At what biaxial strain in the (001) plane does ZnNi3C (Pm-3m) reach a volume per atom of 10.873 Å³, within 0.020 Å³? To find out, I run calculations with MACE-MPA-0 in MACE 0.3.16. For reference, the settings that can be run are 0, +1, +2 and +3 %. Values in between cannot be computed directly.

First run: at 0 %, the value is 10.587 Å³. So far the result is too low. It is known that stretching a crystal usually gives it more volume. That points to +1 % as the next setting, and it gives 10.729 Å³.

Linearly, the last two runs point to about +2.0 %. The run at +2 %, as close as the settings allow, gives 10.873 Å³. With this result inside the tolerance, the search is complete after three runs.

The table below lists all runs described above, in the order in which they were made.

```
strain (%)  volume per atom (Å³)
0                         10.587
1                         10.729
2                         10.873
```